This section seeks the strain along [001] under uniaxial stress for which Cd3HgSeS3 (Pm) attains a mean nearest-neighbour distance of 2.5468 Å, allowing a deviation of 0.0005 Å. The mean nearest-neighbour distance is calculated with PBEsol using VASP 6.6.1. Runs were possible at -1.5, 0, +1.5 and +3 % only, and the discussion below is confined to these settings.

Beginning at 0 %, the first run returns 2.5440 Å. At +3 %, the calculation gives 2.5507 Å. This setting was selected because the preceding value was too low and because stretching a crystal usually moves its atoms apart.

A linear estimate based on the last two runs places the target near +1.3 %. The closest setting that can be used is +1.5 %, and there the result is 2.5471 Å. The result agrees with the target of 2.5468 Å to within the tolerance, so no further runs are required.